Locating the biaxial strain in the (001) plane that yields a desired in-plane stress for GeSnO4 (Cmmm)

The aim is an in-plane stress of 5.645 GPa (tolerance 0.600 GPa) for GeSnO4 (Cmmm), to be reached by varying the biaxial strain in the (001) plane. Calculations use PBEsol+D3(BJ) in SIESTA. Calculations are available only at -2, -1, +1 and +2 %.

The first run, at -2 %, gives -6.687 GPa. The value obtained so far is too low. It is known that more stretching needs more tensile stress, so the search moves to -1 % and obtains -3.212 GPa.

Drawing a straight line through the last two results points to about +1.5 %. The run at +2 %, closest to this, gives 5.694 GPa. This lies within the tolerance, and the search ends after three runs.